## Searching crystals of space group P-4m2 for a target band gap

Among 13 crystals of space group P-4m2, which one has a band gap of 1.55 eV, to within 0.20 eV? Each candidate is calculated in turn with TASK, using GPAW. The geometries come from an earlier relaxation with r2SCAN.

The table below lists the mean atomic mass of each candidate, which is already known.

```
candidate,mean atomic mass (u)
Mg4Te3Se,70
Pb2SeS,131
Zn4Te3Se,90
CdZnS2,60
GaBSb2,81
Mg2SeS,40
Al2GaInSb4,91
Be4Te3Se,62
Ga2BiSb,118
GaBN2,27
BeCdSe2,70
AlGa2InAs4,73
GaBAs2,58
```

For crystals of space group P-4m2, previous calculations suggest that as the mean atomic mass rises, the band gap tends to fall. We choose the next candidate on that basis.

We start with Mg4Te3Se. Its band gap is calculated to be 4.18 eV. To bring the value down, we pick a crystal with a higher mean atomic mass: Ga2BiSb, at 118 u. This gives 0.00 eV. The last two results, joined by a straight line, point to a mean atomic mass near 100 u. We therefore try Al2GaInSb4 (91 u), the nearest remaining candidate, and obtain 1.21 eV. A straight line through the last two results puts the target at a mean atomic mass of about 83 u. Of the remaining candidates, GaBSb2 comes nearest (81 u), and it gives 0.35 eV. This result for GaBSb2 goes against the rule of thumb, moving away from the target. The mean atomic mass is evidently not the only factor, so the search goes on. Since the value is too low, we try AlGa2InAs4, whose mean atomic mass is lower at 73 u. The result is 1.49 eV. The target of 1.55 eV is met within the tolerance, so this is the crystal we wanted.